Which biaxial strain in the (001) plane gives NiPt3Si4 (Pm) a volume per atom of 14.152 Å³, within 0.030 Å³, is the question here, and calculations with MACE-MPA-0 in MACE settle it. Runs are available at -2.4, -1.2, 0, +1.2 and +2.4 % and at no other settings.

At +1.2 %, the first calculation yields 14.650 Å³.

The current result is too high, and stretching a crystal usually gives it more volume. The next run therefore uses 0 % and yields 14.487 Å³.

From the last two runs, a linear estimate gives about -2.5 %. The nearest setting we can use is -2.4 %, which yields 14.166 Å³.

With this result inside the tolerance, the search concludes.